The task is to find the share of As replaced by Si at which the maximum gap near the Fermi level of InAs (wurtzite) reaches 0.29 eV, within 0.01 eV. Calculations with HSE06 in the unnamed code answer this. Calculations are available only at 0, 4.17, 6.25 and 12.5 %.

The starting point is 4.17 %. There the value is 0.38 eV.

The target is lower than this. To learn which way to go, a second run is made at 0 %. It yields 0.49 eV.

A linear estimate gives about 7.6 %. The run is made at 6.25 %, as close as the settings allow. The result is 0.33 eV.

Further in the same direction lies 12.5 %. The run there gives 0.29 eV.

This is within the tolerance. The search ends here.